Target: a density of 4.5 g/cm³, give or take 0.3 g/cm³. Candidates: 12 crystals that contain silicon. Method: PBEsol in VASP 6.6.1, one crystal per run.

Known beforehand, the mean atomic mass of the candidates:

<table>
<tr><th>candidate</th><th>structure</th><th>mean atomic mass (u)</th></tr>
<tr><td>Pt4SiPb3</td><td>Pm</td><td>178.8</td></tr>
<tr><td>Mg4SiGe2SnO12</td><td>P1</td><td>29.1</td></tr>
<tr><td>YMg3Si2</td><td>P6/mmm</td><td>36.3</td></tr>
<tr><td>LaYCo2Si2</td><td>P4mm</td><td>67.0</td></tr>
<tr><td>ZrW3Si2Ge2</td><td>Pmm2</td><td>105.5</td></tr>
<tr><td>CaSiF6</td><td>Fm-3m</td><td>22.8</td></tr>
<tr><td>Ti3V3Si2C4</td><td>P3m1</td><td>33.4</td></tr>
<tr><td>Ti4Si7Ge</td><td>C2</td><td>38.4</td></tr>
<tr><td>Ni2Si</td><td>antifluorite</td><td>48.5</td></tr>
<tr><td>Zr4Ta4SiCN4</td><td>C222</td><td>84.6</td></tr>
<tr><td>Ni2Ru2SiGe3</td><td>Pm</td><td>70.7</td></tr>
<tr><td>CuSi4</td><td>Ccce</td><td>35.2</td></tr>
</table>

Among crystals that contain silicon, a higher mean atomic mass has mostly gone with a higher density in earlier results, so the search uses that.

1. The first crystal calculated is Ti3V3Si2C4. Result: 5.1 g/cm³.
2. Too high. So next a crystal with a lower mean atomic mass: Mg4SiGe2SnO12, whose mean atomic mass is 29.1 u. It gives 4.4 g/cm³.

So this is the crystal we were looking for.